We want the biaxial strain in the (10-10) plane that brings the band gap of BaO (NiAs type) to 2.810 eV, give or take 0.005 eV. Calculations with r2SCAN+D4, run in VASP, are used to find it. Only -3, -2, -1 and 0 % are on offer as run settings.

First run at 0 %: 2.901 eV. As the opening run used the end-most setting and the result was too high, the search can only go one way from here. -1 % gave 2.884 eV. That step helped but fell short, and the next run goes on to -2 %. Result: 2.850 eV. On a straight line through the last two results, the target would lie at about -3.2 %. The nearest setting to hand is -3 %. It gives 2.808 eV. Inside the tolerance, so no further runs are needed. Four runs in all.